### Finding the strain along [001] under uniaxial stress at which SnAs (rock salt) reaches the wanted Drude plasma energy

Using r2SCAN in the unnamed plane-wave code, we search for the strain along [001] under uniaxial stress at which the Drude plasma energy of SnAs (rock salt) equals 8.77 eV within 0.01 eV. Only the settings -1, 0, +1 and +2 % are available for runs.

Run 1 at 0 % gives 8.81 eV. Too high. One point gives no direction, so the second run is at +2 %, giving 8.72 eV.

The last two runs, joined by a straight line, point to about +0.9 %. The nearest setting available is +1 %, which gives 8.77 eV. That lies within tolerance of the target of 8.77 eV. The search ends after three runs.